**Determination of the biaxial strain in its plane at which MgCdCl4 (single layer) attains a target ionisation energy**

The question addressed was at which biaxial strain in its plane the ionisation energy of MgCdCl4 (single layer) attains 8.010 eV, within 0.005 eV. It was answered by PBE+D3(BJ) calculations performed with VASP. For this search, computations are limited to the settings 0, +0.8, +1.6 and +3.2 %.

The search was started at 0 %. The result was 7.915 eV.

A value below the target was obtained in the first run, which used a setting at one end of the range. The search is therefore continued on the one remaining side, with +1.6 %. The result is 7.966 eV.

A linear estimate from the two most recent runs gives about +2.98 %. Since +3.2 % is the nearest available setting, it was used. The result was 8.008 eV.

The target of 8.010 eV is thus met within the tolerance, and the search is ended after three runs.